### Searching among crystals of space group P1 for a given volume per atom

Calculations with r2SCAN in VASP are used to search 9 crystals of space group P1 for one whose volume per atom comes to 23.88 Å³, allowing a deviation of 0.50 Å³, with one candidate calculated at a time.

Already known for each candidate is the mean atomic mass, which the following table lists.

| candidate | mean atomic mass (u) |
|---|---|
| Si6Ge3Sn3N16 | 35 |
| Zn3CdHg2S6 | 75 |
| Si3GeN4O2 | 24 |
| Zr2Zn4SiGeN8 | 41 |
| Mg2Zn2SeS3 | 44 |
| SrCa3In2Pd4 | 86 |
| Ga3In3As5P | 80 |
| Y2Sc4AlGaN8 | 35 |
| NaLiLa2Hf4O12 | 61 |

Previous results for crystals of space group P1 suggest a common trend: where the mean atomic mass is higher, the volume per atom is mostly larger as well, and the search draws on this. The first crystal calculated is Zr2Zn4SiGeN8, which gives 12.21 Å³. The result lies below the target, so the next candidate should have a higher mean atomic mass. This is SrCa3In2Pd4, whose mean atomic mass is 86 u, and it yields 23.74 Å³. This crystal is therefore the one that was sought, and the search ends here.